For Al8Co3Ni2Cu3 (Pmm2), the task is to find the pressure at which the lattice parameter c comes to 11.3611 Å, give or take 0.0200 Å. The runs were done with PBEsol in VASP. Since the calculations can only be done at 0, 5, 10 and 20 GPa, the question really comes down to which of these settings gets closest.

The first run, at 0 GPa, gives 11.5874 Å. The current result is too high, and pressure usually shortens the lattice parameters. Putting those two together, the next setting to try was 5 GPa. It gave 11.4614 Å. A linear estimate from the last two runs suggests 9.0 GPa. I ran the nearest available setting, 10 GPa, and got 11.3524 Å. Since this is within the tolerance, the search is finished, with three runs in total.